Crystals of four elements screened by minimum direct gap

Starting from 12 crystals of four elements, candidates were calculated one by one with PBEsol in the unnamed plane-wave code to find one with a minimum direct gap of 3.61 eV, within 0.09 eV.

For each candidate, the volume per atom from earlier calculations is given here.

<table>
<tr><th>candidate</th><th>structure</th><th>volume per atom (Å³)</th></tr>
<tr><td>ZnCdSi2O6</td><td>R3</td><td>9.8</td></tr>
<tr><td>SiSnN2O</td><td>Cc</td><td>14.9</td></tr>
<tr><td>Sc3Ga2InN6</td><td>Cm</td><td>10.8</td></tr>
<tr><td>ZnPbSeS</td><td>R3m</td><td>27.6</td></tr>
<tr><td>Sc4AlBN6</td><td>P3m1</td><td>12.3</td></tr>
<tr><td>Ga2TeSeS</td><td>Cc</td><td>26.7</td></tr>
<tr><td>LiMoBiO6</td><td>Imma</td><td>15.8</td></tr>
<tr><td>Ag2HIO</td><td>Pnma</td><td>20.3</td></tr>
<tr><td>BaSrTi2O6</td><td>Fm-3m</td><td>12.2</td></tr>
<tr><td>Hf2SiPbO8</td><td>P3m1</td><td>27.0</td></tr>
<tr><td>ScGaP2O8</td><td>P-4</td><td>17.2</td></tr>
<tr><td>LuAl2BO6</td><td>R32</td><td>9.3</td></tr>
</table>

For crystals of four elements, earlier results indicated that the minimum direct gap is mostly smaller where the volume per atom is larger. This was used to pick candidates. SiSnN2O was taken as the first candidate. Its minimum direct gap was 2.42 eV. This was too low, so a crystal with a smaller volume per atom came next: ZnCdSi2O6, with a volume per atom of 9.8 Å³. It gave 3.17 eV. Since the value was too low, LuAl2BO6 was calculated next, as its volume per atom of 9.3 Å³ was smaller. The result was 3.59 eV. The value was within the tolerance, so this crystal was taken as the result of the search.